Finding the biaxial strain in the (10-10) plane that gives ScAlInN3 (P3m1) the wanted density

We need the biaxial strain in the (10-10) plane that brings the density of ScAlInN3 (P3m1) to 6.110 g/cm³, within 0.009 g/cm³. Runs are made with LDA in VASP 6.6.1. The calculations cover -2.25, -1.5, -0.75 and 0 %. No other settings are available.

At 0 %, the first calculation gives 6.048 g/cm³. The value so far is too low. Since stretching a crystal usually lowers its density, the next setting is −0.75 %. It gives 6.109 g/cm³. This is within the tolerance. The search ends after two runs.